**Exercise: choosing among crystals of space group R-3m by maximum zone-centre phonon frequency without LO shift**

Task: search 12 crystals of space group R-3m for a maximum zone-centre phonon frequency without LO shift of 693.1 cm⁻¹ within 20.0 cm⁻¹, running PBE in VASP for one candidate at a time.

From earlier calculations, the candidates have the following values of volume per atom.

| candidate | volume per atom (Å³) |
|---|---|
| MgAl | 19.5 |
| Ti2O3 | 23.5 |
| KLuS2 | 25.2 |
| NaRuO2 | 11.1 |
| Ti2Al3 | 16.9 |
| CoAgO2 | 11.0 |
| ZnSiN2 | 8.8 |
| KBiO2 | 18.0 |
| MgZnSe2 | 20.2 |
| RbNbN2 | 14.8 |
| BaCdF4 | 17.1 |
| Sn2SeS | 26.4 |

Earlier results for crystals of space group R-3m show that a larger volume per atom mostly goes with a lower maximum zone-centre phonon frequency without LO shift. This guides the choice.

1. First, MgZnSe2. Its maximum zone-centre phonon frequency without LO shift comes out as 259.1 cm⁻¹.
2. To bring the value up, we choose a smaller volume per atom. CoAgO2 has 11.0 Å³ and gives 521.2 cm⁻¹.
3. Since the value is too low, ZnSiN2 follows, its volume per atom being smaller at 8.8 Å³. It yields 704.4 cm⁻¹.

This is the crystal sought, found after three runs.